Volume per atom across crystals of space group Amm2: finding a suitable candidate

Among 12 crystals of space group Amm2, we want the one whose volume per atom lies within 0.60 Å³ of 21.76 Å³. We calculate the volume per atom for one candidate at a time with PBEsol, using VASP.

The table below gives the known mean atomic mass of each candidate.

| candidate | mean atomic mass (u) |
|---|---|
| RuWO5 | 52.13 |
| ZnCu5BiAsP2 | 72.90 |
| LiLaTi2O6 | 33.76 |
| Ti2CoNi3Si6 | 41.60 |
| ZnIn2SnP4 | 67.20 |
| LiNi2Ag3H4 | 45.20 |
| GaB3Sb4 | 73.65 |
| CrMoO6 | 30.49 |
| KScPb2S6 | 69.08 |
| BaSrNi2O4 | 50.79 |
| Mg14GaMo | 31.62 |
| MgZnO2 | 30.42 |

Among crystals of space group Amm2, a higher mean atomic mass has mostly gone with a larger volume per atom in earlier results, and this guides which candidate to try next.

Starting with LiLaTi2O6, we obtain 11.56 Å³. The result falls short, so we pick ZnIn2SnP4, with a higher mean atomic mass of 67.20 u. Its result is 23.84 Å³. Too high. We move to a crystal with a lower mean atomic mass, namely RuWO5 (52.13 u), which gives 12.80 Å³. Based on the results so far and the rule used to guide the search, the crystal we want should have a mean atomic mass between 52.13 u and 67.20 u. None of the remaining untried candidates falls in that range. The closest result was that of ZnIn2SnP4, at 23.84 Å³.